To find a crystal with a mean nearest-neighbour distance of 3.219 Å, within 0.040 Å, among 11 crystals that contain barium, the candidates are calculated successively with PET-MAD-S 1.6 in UPET. For each candidate, the mean atomic mass is already available and is listed below.

```
candidate          mean atomic mass (u)
Ba2MgBr6 (P-3m1)                     86
BaAlS2F (P4/mmm)                     49
BaHI (P4/nmm)                        88
BaSr2CdSiGe4 (Cm)                    83
BaMgCl2F2 (Cm)                       45
BaZrIn6 (P4/mmm)                    115
BaSi2 (P4_332)                       64
BaSrTiSnO6 (Pmmm)                    49
BaFe2As2 (I4/mmm)                    80
Ba4BiSb (I4mm)                      147
BaZnF4 (R-3m)                        46
```

The choice is guided by a trend in earlier results for crystals that contain barium: those with a higher mean atomic mass mostly show a larger mean nearest-neighbour distance. The first calculation, for Ba4BiSb, gives a mean nearest-neighbour distance of 3.550 Å. This result is too high, so a crystal with a lower mean atomic mass is taken next: BaZrIn6, with a mean atomic mass of 115 u. It gives 3.220 Å. Accordingly, this is the crystal that was looked for, and no further candidates need be examined.